## Identification of a crystal with a given mean nearest-neighbour distance among crystals that contain antimony

The target is a mean nearest-neighbour distance of 2.603 Å, with a tolerance of 0.007 Å, and the candidates are 8 crystals that contain antimony. Their mean nearest-neighbour distance is calculated individually with PET-OMat-S in UPET. Known values of the mean atomic mass for the candidates are as follows.

| candidate | mean atomic mass (u) |
|---|---|
| Ga3SbPN (Imm2) | 63 |
| TiGa2InSb4 (Pmm2) | 99 |
| AlGa3Sb4 (Pm) | 90 |
| Al3Sb2P (P3m1) | 59 |
| Ga2InSb2P (Imm2) | 88 |
| TiIrSb (half-Heusler) | 121 |
| InNi2BiSb2 (R3m) | 114 |
| AlGa3In2Sb6 (Pmm2) | 100 |

In earlier results for crystals that contain antimony, the mean atomic mass and the mean nearest-neighbour distance mostly rise together, a higher mean atomic mass corresponding to a larger mean nearest-neighbour distance. This trend directs the search.

The first candidate is TiIrSb, whose mean nearest-neighbour distance comes out as 2.672 Å. The value lies above the target. Choosing a lower mean atomic mass, the next candidate is InNi2BiSb2 at 114 u, giving 2.703 Å. The rule of thumb fails for InNi2BiSb2, whose result moved away from the target. Factors other than the mean atomic mass evidently contribute, and further candidates are examined. Since the value is too high, the search moves to a lower mean atomic mass and takes AlGa3In2Sb6 (100 u), which yields 2.727 Å. Contrary to expectation, the calculation for AlGa3In2Sb6 moves the result away from the target. The mean atomic mass is therefore not decisive by itself. The search is continued. Since the value is too high, the search moves to a lower mean atomic mass and takes Ga2InSb2P (88 u), which yields 2.603 Å. The crystal thus meets the target of 2.603 Å, and no further candidate is examined.